What strain along [010] under uniaxial stress gives In4As2PN (Pm) the volume per atom we want?

We want the strain along [010] under uniaxial stress at which In4As2PN (Pm) has a volume per atom of 24.08 Å³, to within 0.02 Å³, and we find it with PET-OMAD-S calculations in UPET. Runs are possible at -2.4, -1.2, 0, +1.2 and +2.4 %, and at no other settings.

We start at 0 % and get 23.88 Å³. Physics gives a clear hint here, since stretching a crystal usually gives it more volume. As the value so far is too low, the next step is +1.2 %, which yields 24.00 Å³. On a straight line through the last two points, the target sits at about +2.0 %. The closest setting available is +2.4 %, with a result of 24.12 Å³. The target of 24.08 Å³ turns out to lie in a gap between two neighbouring settings, +1.2 % and +2.4 %. Neither result is within the tolerance, so no setting qualifies. The closer one is +2.4 %, with 24.12 Å³, and a straight-line estimate between them places the target at about +2.0 %.

The following table gathers the runs from start to finish, in the order they were made.

| strain (%) | volume per atom (Å³) |
|---|---|
| 0 | 23.88 |
| 1.2 | 24.00 |
| 2.4 | 24.12 |